Screening of crystals of space group P3m1 by elastic constant C12

Among 10 crystals of space group P3m1, one with an elastic constant C12 of 235 GPa, within 4 GPa, was sought. Each candidate was calculated in turn with PBEsol in VASP 6.6.1.

For each candidate the volume per atom was known from earlier calculations, as listed in the following table.

| candidate | volume per atom (Å³) |
|---|---|
| In2AuPd2 | 18.89 |
| MgBeSe2 | 21.33 |
| CaCd2SbP | 24.78 |
| MgSiN2 | 10.87 |
| Ga2SbP | 24.15 |
| CsTiTlBr6 | 32.02 |
| Ta2WCN2 | 10.58 |
| GaIn5SbP5 | 25.90 |
| Al2GaNi2 | 13.43 |
| NbVC | 12.25 |

The candidates were ordered using earlier results for crystals of space group P3m1: in those, a larger volume per atom mostly meant a lower elastic constant C12. First, MgBeSe2 was calculated: 39 GPa. Being too low, the result pointed to a smaller volume per atom. Ta2WCN2 (10.58 Å³) was calculated next and gave 234 GPa. That result was within the tolerance, and the search among the crystals ended with this one.